The question was what biaxial strain in the (001) plane brings the density of Nb (bcc) to 8.466 g/cm³, give or take 0.008 g/cm³. I searched for the answer with r2SCAN+SOC in the unnamed code. I can't choose the setting freely. The runs can be done at 0, +0.8, +1.6 and +2.4 % and at no other values.

The first calculation was at +2.4 %. It came out at 8.419 g/cm³. The value so far was too low. Since stretching a crystal usually lowers its density, I knew which side to go to, and the next run at +0.8 % gave 8.512 g/cm³.

A linear estimate from the two latest runs gives about +1.59 %. The nearest available setting is +1.6 %, and there the result was 8.463 g/cm³. This is close enough to 8.466 g/cm³, and the search ended with that run.